To identify which of 15 crystals of space group Pm reaches a band gap of 0.970 eV, within 0.040 eV, the candidates are calculated in turn with rev-vdW-DF2 in VASP. The mean nearest-neighbour distance of each candidate is known from earlier calculations and is listed below.

| candidate | mean nearest-neighbour distance (Å) |
|---|---|
| Zn3SnTe2Se2 | 2.6945 |
| WSiP2O8 | 1.6610 |
| Cu2C2SN2O | 1.4195 |
| Ge3SnTe2S2 | 2.5535 |
| W2Te3S | 2.6203 |
| Ge4SeS3 | 2.4718 |
| W2TeSe2S | 2.5376 |
| WMo3Se3S5 | 2.4414 |
| Al3B5As8 | 2.0810 |
| Sn4Te2Se3SO2 | 2.4433 |
| WTeS | 2.5227 |
| Ga8Se7S | 2.4505 |
| WMo3Te7S | 2.6898 |
| SnPb7Se6S2 | 2.9907 |
| GeSnSb4Te5S3 | 2.8085 |

For crystals of space group Pm, a larger mean nearest-neighbour distance has mostly been found together with a smaller band gap. The next candidate is chosen on this basis.

A band gap of 0.725 eV is obtained for the first candidate, W2TeSe2S. As the value is too low, WMo3Se3S5 is calculated next, its mean nearest-neighbour distance being smaller at 2.4414 Å. The result is 0.801 eV. From a linear estimate through the last two results, the target corresponds to a mean nearest-neighbour distance of about 2.2275 Å. The closest remaining candidate is Al3B5As8, with 2.0810 Å, which yields 0.000 eV. Against the rule of thumb, the result for Al3B5As8 lies further from the target, so other factors besides the mean nearest-neighbour distance must play a role. The search continues. As the value is too low, Cu2C2SN2O is calculated next, its mean nearest-neighbour distance being smaller at 1.4195 Å. The result is 1.900 eV. A mean nearest-neighbour distance of about 1.7433 Å is estimated for the target by a straight line through the last two points. WSiP2O8, with 1.6610 Å, comes nearest and yields 1.007 eV. The crystal sought is thus found after five runs.